# Finding the biaxial strain in the (110) plane that gives Be5Pd (F-43m) a chosen in-plane stress

Using PBE in VASP 6.6.1, we look for the biaxial strain in the (110) plane that brings the in-plane stress of Be5Pd (F-43m) to -3.944 GPa, within 0.400 GPa. Only the settings -1, -0.5, +0.5 and +1 % are available for runs.

At +0.5 %, the first value obtained is 1.752 GPa. So far the result is too high, and we know that more stretching needs more tensile stress. That points to -0.5 % as the next setting. It gives -1.848 GPa. On a straight line through the two most recent points, the target would be met at about -1.08 %. The closest available setting, -1 %, gives -3.777 GPa. The result lies within the tolerance, which ends the search after three runs.